**Tuning the electron affinity of SiGeN2O (P2_1) by thickness of a film with (100) faces**

This entry seeks the thickness of a film with (100) faces at which SiGeN2O (P2_1) has an electron affinity of 3.13 eV. A deviation of 0.02 eV is accepted. The runs use PBE0@PBE in GPAW. These calculations start from structures relaxed with PBE. Only the settings 4.8, 9.7, 14.5 and 19.3 Å are available for runs.

The search starts at 19.3 Å. The value there is 2.98 eV. The opening run used the extreme setting at one end. Its value lay below the target. The remaining candidates all lie on one side of it. Of these, 9.7 Å comes next. It yields 3.12 eV. This is close enough to the target. No further runs are needed.